## Searching crystals that contain hafnium for a target band gap

The aim is to find, among 10 crystals that contain hafnium, one whose band gap is 4.94 eV to within 0.20 eV. Each candidate is calculated in turn with PBE, using CP2K. The following table gives the known mean atomic mass of each candidate.

| candidate | structure | mean atomic mass (u) |
|---|---|---|
| ZrHfNbGeO8 | P222 | 46.9 |
| Hf3AlC | Cmcm | 114.9 |
| HfSi3O8 | P3 | 32.6 |
| Ca2HfGeO6 | P4/mmm | 42.7 |
| ZrHfTiO6 | P3m1 | 46.0 |
| Hf4C3N | R-3m | 95.5 |
| Ca2HfRuO6 | C2/m | 45.6 |
| KLaHf2O6 | P4/mmm | 63.1 |
| Ba2HfTiSe6 | Fm-3m | 97.5 |
| HfSi3O8 | P2 | 32.6 |

For crystals that contain hafnium, earlier calculations suggest that the mean atomic mass and the band gap tend to move in opposite directions: a higher mean atomic mass mostly means a smaller band gap. That guides which candidate to try.

Our first calculation is for Hf3AlC and gives 0.00 eV. Below the target. Ca2HfGeO6 has a lower mean atomic mass, 42.7 u, and gives 1.90 eV. That is too low, so a crystal with a lower mean atomic mass is next: HfSi3O8 (P3), whose mean atomic mass is 32.6 u. It gives 5.00 eV. With that, the crystal we were after is found, after three runs.